### Finding a crystal with a chosen effective hole mass among crystals that contain sodium

Calculations with PBEsol in VASP are used to find, among 11 crystals that contain sodium, one whose effective hole mass is 1.38 mₑ within 0.04 mₑ. Candidates are taken one at a time. Previous calculations give the minimum direct gap for each of the candidates. These values are set out in the table that follows.

```
candidate   structure  minimum direct gap (eV)
Rb2NaBiF6      P4/mmm                     3.27
Na2ZnBr4         Pnma                     3.75
CsNaS          P4/nmm                     2.65
CsNa2CuTe2       P4mm                     0.50
Na2Cd3Te4       P-43m                     0.90
Na3ZnCl5       I4/mcm                     3.71
NaInSe2          R-3m                     1.22
NaScZr2O6       I-42m                     3.25
CsNaCl2          Cmcm                     4.70
Na5InS4        P2_1/m                     1.98
Na2BiSbO4          C2                     0.98
```

In earlier results for crystals that contain sodium, a larger effective hole mass was mostly found where the minimum direct gap was larger. This relation, limited to crystals that contain sodium, is used to select candidates.

The first candidate is Rb2NaBiF6, with an effective hole mass of 0.53 mₑ. The value is too low. A crystal with a larger minimum direct gap is taken next, CsNaCl2 (4.70 eV), and gives 1.39 mₑ. Being within the tolerance, this crystal satisfies the search, and no further candidates are examined.